# Screening crystals that contain strontium by Young's modulus

Which of 10 crystals that contain strontium has a Young's modulus of 120.0 GPa, within 7.0 GPa? We calculate the Young's modulus for one candidate at a time with PBEsol in the unnamed plane-wave code.

The following table gives the mean nearest-neighbour distance of the candidates, taken from earlier calculations.

| candidate | structure | mean nearest-neighbour distance (Å) |
|---|---|---|
| SrNbO3 | cubic perovskite | 2.18 |
| SrTiO3 | I4/mcm | 2.08 |
| BaSrHf2O6 | Amm2 | 2.23 |
| SrCuSO | Cmcm | 2.14 |
| Ba3Sr | Fm-3m | 4.18 |
| Sr2CdSe2F2 | P-4m2 | 2.54 |
| SrCu2S2 | I4/mmm | 2.51 |
| SrCu2SiS4 | I-42m | 2.28 |
| BaSr2CaSb2O | I4mm | 2.79 |
| BaSr3CaO5 | Cm | 2.46 |

Earlier results for crystals that contain strontium suggest a rule. Those with a larger mean nearest-neighbour distance mostly show a lower Young's modulus, and this steers the choice. For SrNbO3, the first candidate, the calculation gives 225.6 GPa. The result exceeds the target. We pick a crystal with a larger mean nearest-neighbour distance, Sr2CdSe2F2 at 2.54 Å, and obtain 71.7 GPa. A straight line through the last two results puts the target at a mean nearest-neighbour distance of about 2.43 Å. Of those left, BaSr3CaO5 comes nearest (2.46 Å), and it gives 132.6 GPa. This is too high, so the next candidate has a larger mean nearest-neighbour distance: SrCu2S2, with 2.51 Å. It gives 81.2 GPa. The earlier results narrow the wanted mean nearest-neighbour distance to the range from 2.46 Å to 2.51 Å. None of the candidates not yet computed lies inside it, so the search stops here. The result closest to 120.0 GPa was that of BaSr3CaO5, 132.6 GPa.